For Ga2InN3 (Cm), the share of Ga replaced by Al giving a band gap of 3.08 eV within 0.05 eV is located with PBE0@PBE calculations in GPAW. The structures had been relaxed with PBE before these calculations. Computations were restricted to 0, 25, 50, 75 and 100 %.

The first run, at 25 %, gives 2.58 eV. Too low, but with one run the direction is unknown. A second run at 75 % gives 3.10 eV.

This lies within tolerance, so the search stops after two runs. An interpolation between the runs puts exactly 3.08 eV at about 73.1 %.